**Finding a wanted mean nearest-neighbour distance among crystals that contain chromium**

Among 13 crystals that contain chromium, I searched for one with a mean nearest-neighbour distance of 2.3439 Å, within 0.0200 Å. The calculations used rev-vdW-DF2 in VASP 6.6.1, one candidate per run.

This table lists the known mean atomic mass of every candidate.

```
candidate,mean atomic mass (u)
CrS2 (Pa-3),39
TaCrSe4 (Pmn2_1),91
CrPtSe4 (P-3m1),94
CrPI (P-6m2),70
CrSb2F12 (P-1),35
Cr2Br3Cl3 (R3),56
CrMoS4 (P-6m2),46
CrBC (R-3m),25
Cr2SBr2O (Pmm2),52
CrFeBr4 (Cm),71
NbCrSe4 (Pmn2_1),77
CrNiAs2Se6 (C2),73
NbCrSe2S2 (P3m1),61
```

Among crystals that contain chromium, a higher mean atomic mass mostly goes with a larger mean nearest-neighbour distance. That is what earlier results show. It guided my choice here.

The first candidate is CrBC. Its mean nearest-neighbour distance comes out as 1.7815 Å.

That is too low. So the next candidate has a higher mean atomic mass: CrNiAs2Se6, at 73 u. It gives 2.4555 Å.

A straight line through the last two results puts the target at a mean atomic mass of about 65 u. NbCrSe2S2 comes nearest among those left, at 61 u. It gives 2.4348 Å.

The value is too high. Next came Cr2Br3Cl3, with a lower mean atomic mass of 56 u. That gives 2.4075 Å.

A straight line through the last two points suggests a mean atomic mass of about 44 u. So I took CrMoS4, at 46 u, the closest remaining match. That gives 2.3507 Å.

So this is the crystal that meets 2.3439 Å.